# Mn4SiGe3 (R3): maximum atomic spin moment against biaxial strain in the (11-20) plane

The workflow varies the biaxial strain in the (11-20) plane for Mn4SiGe3 (R3). It stops when the calculated maximum atomic spin moment is within 0.01 μB of 2.18 μB. All runs use PBE in VASP 6.6.1. The available settings are limited to -1.5, 0, +1.5 and +3 %.

A first calculation is made at -1.5 %. It returns 2.05 μB. An extreme setting was used first. Its result is too low. This leaves the settings on one side only. The workflow selects 0 % from them and obtains 2.10 μB. The linear estimate through the two latest points is +2.4 %. Rounded to an available setting, this is +3 %. The calculation there gives 2.23 μB. Fitting a straight line to the last two runs gives an estimate of +1.8 %. The run is made at +1.5 %, the nearest available setting. The result is 2.17 μB. This meets the tolerance. The workflow ends the search.

The table that follows gives all runs in the sequence in which they were carried out.

```
strain (%)  max. spin moment of an atom (μB)
-1.5                                    2.05
0                                       2.10
3                                       2.23
1.5                                     2.17
```